**Matching a target mean nearest-neighbour distance among crystals of four elements**

This search looked for a crystal among 10 crystals of four elements whose mean nearest-neighbour distance came to 2.35 Å within 0.04 Å, calculating each candidate in turn with PET-OMat-S+D3(BJ) in UPET. The mean atomic mass was already known for every candidate, as listed below.

| candidate | structure | mean atomic mass (u) |
|---|---|---|
| BaTi2PbO6 | R3m | 53.63 |
| Zr3HfSi2N8 | Pm | 44.31 |
| MgCdSn2O6 | Cm | 47.01 |
| H4C9N2O | C2/m | 9.76 |
| ScAl2InN4 | P3m1 | 33.72 |
| Mg2SiSnN4 | Ama2 | 31.43 |
| La3Sc2InN6 | P3m1 | 58.79 |
| Sc2GaIn3N6 | Cm | 49.01 |
| ScInTeSe2 | R3m | 89.06 |
| CsRbPb2Br6 | P4/mmm | 111.22 |

For crystals of four elements, earlier results showed that the mean nearest-neighbour distance was mostly larger where the mean atomic mass was higher. The search made use of this.

The search started with H4C9N2O, for which the result was 1.21 Å. Since the value was below the target, the search moved to a higher mean atomic mass with La3Sc2InN6, at 58.79 u, which gave 2.40 Å. From the last two results, a straight line gave a mean atomic mass of roughly 56.73 u for the target. BaTi2PbO6, with 53.63 u, was nearest among those left and gave 2.03 Å. After three runs, the search was closed with no crystal found. The guiding rule and the earlier results placed the mean atomic mass of the wanted crystal between 53.63 u and 58.79 u. No candidate left to try lay in this interval. The nearest value obtained was 2.40 Å, for La3Sc2InN6.